### Control of the density of In2SbAs (P3m1) by pressure

We searched for the pressure at which the density of In2SbAs (P3m1) equals 5.758 g/cm³ to within 0.020 g/cm³. All runs used r2SCAN as implemented in GPAW. Runs can be performed at 0, 1.5, 3 and 4.5 GPa, and at no other setting.

The first run, at 0 GPa, gave 5.602 g/cm³. So far the result is too low. It is known that pressure raises the density. The search therefore moves to 3 GPa. There the value is 5.907 g/cm³.

A linear estimate from the last two runs places the target near 1.5 GPa. We used the nearest available setting, 1.5 GPa, and obtained 5.761 g/cm³. This lies within the tolerance of the target value. No further runs are needed.

The table below lists all runs described above in the order in which they were performed.

```json
[
  {"pressure (GPa)": 0, "density (g/cm³)": 5.602},
  {"pressure (GPa)": 3, "density (g/cm³)": 5.907},
  {"pressure (GPa)": 1.5, "density (g/cm³)": 5.761}
]
```